The target is a mean nearest-neighbour distance of 2.94 Å for Li4Mg (C2/m), within 0.01 Å. The setting to vary is the biaxial strain in the (001) plane. Each run uses MEAM in LAMMPS. The search is limited to the settings -1.5, 0, +1.5 and +3 %.

At 0 %, the first run yields 2.96 Å. The value so far is too high. We know that stretching a crystal usually moves its atoms apart. The next setting is therefore -1.5 %. It gives 2.93 Å. This matches the target of 2.94 Å within the tolerance. The search ends after two runs.